Runs with PBEsol in the unnamed code search for the biaxial strain in the (0001) plane that brings the mean nearest-neighbour distance of NaNbO3 (R-3) to 1.9717 Å, within 0.0010 Å. The available settings are -2, -1, 0, +1 and +2 %, and nothing in between can be run.

The first run, at 0 %, gives 1.9859 Å. Because stretching a crystal usually moves its atoms apart, a value that is too high calls for a move toward −2 %. There the result is 1.9714 Å. Here the search ends, since the result is within the tolerance.